# Setting the density of HfTi2NbO8 (Cm) by adjusting the biaxial strain in the (001) plane

I search for the biaxial strain in the (001) plane at which the density of HfTi2NbO8 (Cm) comes to 5.187 g/cm³, accepting a deviation of 0.008 g/cm³. Each run is a PBEsol calculation in VASP. The settings available to me are -0.75, 0, +0.75 and +1.5 %, and nothing in between.

I start at 0 %, which gives 5.290 g/cm³. With the value too high, I use the fact that stretching a crystal usually lowers its density and pick +0.75 % next. This gives 5.238 g/cm³.

From the last two points, a straight line gives roughly +1.49 %. The closest setting I can use is +1.5 %, and it gives 5.187 g/cm³. I am now within the tolerance of the target and stop after three runs.